At which pressure does the minimum direct gap of Cd4SeS3 (Cm) come to 1.02 eV, within 0.01 eV? I used PBE calculations in GPAW with local orbitals to find out. I can only run the calculation at the following settings: 0, 2, 4 and 6 GPa.

My first run was at 2 GPa, and the result is 0.95 eV. That is too low, and one run does not show which way to go, so I made a second run at 4 GPa. It gives 1.02 eV. The result meets the target of 1.02 eV within the tolerance, so the search ends after two runs.